The question here is at which biaxial strain in the (001) plane the mean nearest-neighbour distance of In2AsP (F-43m) reaches 2.593 Å, within 0.001 Å, and we answer it with GFN1-xTB calculations in tblite 0.8.0. Now, runs can be done at -2.4, -1.6, -0.8 and 0 %, but not at any other setting.

First we try -1.6 %. That gives 2.584 Å. What we have so far is too low. Physics helps here: stretching a crystal usually moves its atoms apart. Following that, the next setting is 0 %, and it gives 2.593 Å. That is within the tolerance of the target, so the search stops here.